The task is to find, among 10 sheets that contain chlorine, a crystal with an electron affinity of 1.89 eV to within 0.10 eV. Each candidate is calculated in turn with HSE06@PBE in GPAW 26.7.0. The calculations start from structures that had already been relaxed with rev-vdW-DF2. The band gap of each candidate is known from earlier calculations and is listed in the following table.

<table>
<tr><th>candidate</th><th>form</th><th>band gap (eV)</th></tr>
<tr><td>MoCl3</td><td>2 layers</td><td>1.7</td></tr>
<tr><td>CaCl2</td><td>5 layers</td><td>7.0</td></tr>
<tr><td>GeSnPCl</td><td>2 layers</td><td>1.4</td></tr>
<tr><td>PbCl2</td><td>parallel, Cl over Cl</td><td>4.0</td></tr>
<tr><td>WCl2O2</td><td>2 layers</td><td>3.3</td></tr>
<tr><td>CdSnCl4</td><td>single layer</td><td>3.9</td></tr>
<tr><td>ZnCl2</td><td>single layer</td><td>6.1</td></tr>
<tr><td>Ge2NCl</td><td>2 layers</td><td>1.3</td></tr>
<tr><td>Ag2ReCl6</td><td>2 layers</td><td>2.5</td></tr>
<tr><td>MgCl2</td><td>3 layers</td><td>7.1</td></tr>
</table>

Since earlier results for sheets that contain chlorine show a larger band gap mostly accompanying a smaller electron affinity, the search among them relied on this tendency.

1. The first calculation, for PbCl2, yields 4.05 eV.
2. The value exceeds the target, so the next candidate has a larger band gap. This is MgCl2, with 7.1 eV, and it gives 1.95 eV.

After two runs, MgCl2 gives 1.95 eV, which meets the target of 1.89 eV.